## Searching crystals of space group Imm2 for a chosen minimum direct gap

We have 10 crystals of space group Imm2. We want one whose minimum direct gap is 1.55 eV, give or take 0.09 eV. Candidates are calculated one by one with PBEsol in the unnamed plane-wave code. We start from the mean atomic mass, which is known for all candidates:

| candidate | mean atomic mass (u) |
|---|---|
| AlGa2Sb2As | 80.81 |
| Al5As4P | 46.56 |
| ScAlInAs3 | 68.59 |
| Na5LiC6 | 16.16 |
| ScGa2N3 | 37.74 |
| ZnCd2Te3 | 112.17 |
| AlIn2P3 | 58.26 |
| CdWPb2O6 | 80.66 |
| Ga2InP3 | 57.86 |
| Zn4CdTeSe4 | 81.74 |

Among crystals of space group Imm2, a higher mean atomic mass mostly goes with a smaller minimum direct gap. We use this to choose the next candidate. Our first choice is AlIn2P3. The calculation gives 1.29 eV. The result is below the target. We move to Al5As4P, with a lower mean atomic mass of 46.56 u. Its result is 1.30 eV. This is below the target. Next comes ScGa2N3, whose mean atomic mass is lower: 37.74 u. It gives 2.63 eV. After three runs, the search stops without finding the crystal. The results and the guiding rule point to a mean atomic mass between 37.74 u and 46.56 u. No candidate left untried lies in that interval. The nearest was Al5As4P, with 1.30 eV.